Setting strain along [110] under uniaxial stress so that GaAs (zinc blende) has the wanted uniaxial stress

Question: at which strain along [110] under uniaxial stress does the uniaxial stress of GaAs (zinc blende) reach −1.4 GPa, within 0.3 GPa? Answered with PBEsol calculations in Quantum ESPRESSO. The available settings are -2.4, -1.2, +1.2 and +2.4 %, and no runs can be made at other values.

Initial setting +1.2 % gives 1.4 GPa. The last result is too high, and more stretching needs more tensile stress. The next run therefore uses −1.2 % and gives −1.4 GPa. This is within the tolerance, so the search ends.